Choice of share of Mg replaced by Zn to reach a specified lattice parameter a for MgI2 (CdI2 type)

This section determines, by PET-MAD-S 1.6+D3(BJ) calculations in UPET, the share of Mg replaced by Zn that brings the lattice parameter a of MgI2 (CdI2 type) to 4.0610 Å with a tolerance of 0.0050 Å. The set of permitted settings is limited to 0, 25, 50, 75 and 100 %, and any run must use one of these.

At 100 %, the starting point, the result is 4.0338 Å.

Next is 75 %, which gives 4.0601 Å. It was chosen because the first run, at an extreme of the range, gave a value below the target, so only one side of the range was left to search.

This is within tolerance of the target, so the search ends here.